We searched 9 crystals that contain thallium for a band gap of 2.404 eV (within 0.100 eV). The band gap of each candidate was computed in turn with HSE06 in VASP 6.6.1. The crystal structures had been relaxed with PBEsol before these calculations.

The table below gives the mean atomic mass of each candidate, which is known beforehand.

\begin{tabular}{lrr}
\hline
candidate & structure & mean atomic mass (u) \\
\hline
Tl4Bi3Sb & I4/mmm & 195.78 \\
Mn3TlTe3 & P6\_3/m & 107.43 \\
CsTiTlCl6 & P3m1 & 66.43 \\
Sc3TlC & Pm-3m & 70.25 \\
CsTiTlBr6 & P3m1 & 96.06 \\
CsTiTlF6 & P3m1 & 55.46 \\
InTlI2 & P4/mmm & 143.25 \\
ZnGaTlO4 & R3m & 57.64 \\
CsTiTlH6 & P3m1 & 43.47 \\
\hline
\end{tabular}

Among crystals that contain thallium, a higher mean atomic mass has mostly gone together with a smaller band gap in earlier results. This trend guides which candidate we try next.

For ZnGaTlO4, the first candidate, we obtain 1.924 eV. Since the value is too low, the next candidate should have a lower mean atomic mass. We chose CsTiTlH6, with 43.47 u, and found 2.421 eV. This is within the tolerance of the target value, so this crystal is the one we were looking for, found after two runs.